The strain along the line at right angles to a shortest lattice vector under uniaxial stress is sought at which Sb4Te2SeS3 (single layer) has a mean nearest-neighbour distance of 2.685 Å within 0.002 Å. Each run is a PET-MAD-S 1.6+D3(BJ) calculation in UPET. Runs can be performed at -2.4, -1.2, 0, +1.2 and +2.4 % and at no other setting.

The search begins at 0 %, giving 2.714 Å. This is too high, and one run does not show which way to go, so a second run follows at +2.4 %. It gives 2.685 Å. The target 2.685 Å is met within the tolerance, which ends the search after two runs.